### Setting the mean nearest-neighbour distance of BaSnO3 (cubic perovskite) by adjusting the strain along [001] under uniaxial stress

Here I determine the strain along [001] under uniaxial stress at which BaSnO3 (cubic perovskite) reaches a mean nearest-neighbour distance of 2.2469 Å, within 0.0005 Å, by calculation with MS-B86bl in VASP 6.6.1. The settings available to me are -1, 0, +1 and +2 %, and nothing in between.

I start at 0 %, which gives 2.2557 Å.

-1 % is the next setting I try, because the value is too high and stretching a crystal usually moves its atoms apart. It yields 2.2469 Å. I am now within the tolerance of the target and stop after two runs.